There are 11 candidates, all of them crystals of space group C2/c. We want one with a mean nearest-neighbour distance of 1.7218 Å, accurate to 0.0500 Å. The calculations use r2SCAN, run in the unnamed code. Each candidate's mean atomic mass is given below. These values are known before the search begins.

| candidate | mean atomic mass (u) |
|---|---|
| Sc2GaN3 | 33.6 |
| LaNbS4 | 60.0 |
| V2O5 | 26.0 |
| Ge3TeSe2 | 83.9 |
| Sr2ZnPd2 | 90.7 |
| AgBiO2 | 87.2 |
| Sn3TeSe2 | 106.9 |
| LiNbO3 | 29.6 |
| Ta2O5 | 63.1 |
| CaZnSi2O6 | 25.8 |
| Pb3TeSe2 | 151.2 |

We can use a trend found in earlier results for crystals of space group C2/c. In these crystals, the mean nearest-neighbour distance is mostly larger where the mean atomic mass is higher. That guides our choice.

Step 1: calculate Pb3TeSe2. The result is 3.0944 Å. Too high. Next comes Sc2GaN3, with a lower mean atomic mass of 33.6 u. It yields 2.1755 Å. That value is too high. A lower mean atomic mass should help, so we try CaZnSi2O6 (25.8 u). The result is 1.7303 Å. The tolerance is met. We have found the crystal after three runs.